We searched for the pressure at which the mean nearest-neighbour distance of KLaS2 (R-3m) equals 2.89 Å to within 0.01 Å. All runs used PBEsol as implemented in VASP. The calculations are limited to 0, 1.5, 3 and 4.5 GPa.

A first calculation at 0 GPa yielded 2.97 Å.

So far the result is too high. It is known that pressure usually brings the atoms closer together. The search therefore moves to 3 GPa. There the value is 2.91 Å.

A straight line through the last two runs reaches the target at about 4.0 GPa. The nearest available setting is 4.5 GPa, which gave 2.89 Å.

This run, at 4.5 GPa, gave 2.89 Å and met the target. In total, the search took three runs.